Calculations with PET-MAD-S 1.6 in UPET 0.3.1 determine the transverse speed of sound of 9 crystals of space group P-31m, one at a time, until one comes to 2.738 km/s, within 0.080 km/s. Earlier calculations provide the volume per atom of all candidates. They are listed here.

```
candidate    volume per atom (Å³)
Nb2PbO6                    14.551
Ta2N                       13.345
Zr10AlGaSi6                18.521
Ta2C                       13.706
Nb5MoN6                    10.726
NbMoN2                     10.422
Zr10AlGaPb6                22.298
Zr10ZnCdPb6                22.459
Zr10AlGaSb6                21.303
```

For crystals of space group P-31m, earlier results link the volume per atom to the transverse speed of sound: where the volume per atom is larger, the transverse speed of sound is mostly lower. The choice of candidates follows this. The search starts with Nb5MoN6, which gives 5.003 km/s. Since the value is above the target, Zr10ZnCdPb6 is chosen for its larger volume per atom of 22.459 Å³. Its result is 2.414 km/s. Linear estimation places the target at a volume per atom near 20.991 Å³. Among the candidates left, Zr10AlGaSb6 lies nearest, at 21.303 Å³, and its result is 2.790 km/s. The search ends with this crystal, which meets the target of 2.738 km/s after three runs.